### Selecting, from silicon-doped crystals, a crystal of given substitution energy

The question considered here is which of 9 silicon-doped crystals reaches a substitution energy of 4.3 eV to within 0.2 eV. Calculations in Quantum ESPRESSO with PBEsol address it, candidate by candidate.

For each candidate, the change in volume per atom has been determined in previous calculations, as summarised in the table below.

```
candidate  crystal structure                                                                defect  change in volume (%)
ZnGeN2                   R3m  Si-doped, −0.8% biaxial strain in the (0001) plane, cell of 28 atoms                   2.8
Nb2AlC              P6_3/mmc                                            Si-doped, cell of 32 atoms                  −0.6
B4PN3                     Cm                                            Si-doped, cell of 40 atoms                   5.4
Ga3AlN4                P-43m                                            Si-doped, cell of 32 atoms                  −0.1
InCuSe2                I-42d                                            Si-doped, cell of 32 atoms                  −1.3
InGaZnO4                 R3m                                            Si-doped, cell of 28 atoms                  −0.4
AlB2N3                 I-4m2                                            Si-doped, cell of 30 atoms                  −0.7
RbMgBO3             P6_3/mmc                                            Si-doped, cell of 36 atoms                   3.5
YAs                rock salt                                            Si-doped, cell of 32 atoms                  −0.1
```

As earlier results for silicon-doped crystals show, those with a larger change in volume per atom mostly have a higher substitution energy as well, and this relationship informs the order in which candidates are examined. Starting with Si-doped Ga3AlN4, the calculated substitution energy is 1.8 eV. This value is too low, so a crystal with a larger change in volume per atom is considered next: Si-doped ZnGeN2, whose change in volume per atom is 2.8 %. It gives 4.3 eV. The deviation from the target lies within the tolerance. This crystal is accordingly the one sought, found after two runs.